I looked for the strain along [100] under uniaxial stress at which the volume per atom of Sr2TiPbO6 (P4mm) hits 14.070 Å³ (tolerance 0.004 Å³), using PBEsol in VASP. Runs are only available at -0.5, 0, +0.5 and +1 %.

I started at 0 % and got 14.055 Å³. That falls short, and the direction isn't clear from one run. At +0.5 % I get 14.014 Å³. The step went the wrong way. At -0.5 %, on the other side, I get 14.067 Å³. This is within the tolerance, and the search is done.